I looked for a crystal among 13 single layers that contain selenium whose electron affinity is 4.053 eV to within 0.090 eV, computing one at a time with r2SCAN in VASP. Relaxation was done separately, with PBEsol. Previous calculations provide the band gap for each candidate, listed below.

| candidate | band gap (eV) |
|---|---|
| GeSnSe4 | 0.479 |
| ZrPtSe4 | 0.313 |
| Ge3Se2S4 | 0.281 |
| NbSeSI2 | 1.608 |
| HfSe2 | 1.185 |
| Hf4SeS7 | 1.361 |
| MgSc2Se4 | 1.720 |
| HfSn3Se6S2 | 0.592 |
| Bi6Sb2Se11S | 1.028 |
| Zr3Se2S4 | 0.946 |
| GaSe | 2.342 |
| SnSe | 1.018 |
| Sn2TeSe | 0.675 |

Earlier results for single layers that contain selenium show that a larger band gap mostly goes with a smaller electron affinity, which guides the choice here.

I started with Ge3Se2S4. Its electron affinity comes out as 5.625 eV. Since the value is too high, the next candidate is Hf4SeS7, whose band gap is larger (1.361 eV). Result: 5.128 eV. Too high. A larger band gap should help, so MgSc2Se4 (1.720 eV) comes next and yields 4.106 eV. That is the one, so no further candidates need to be checked.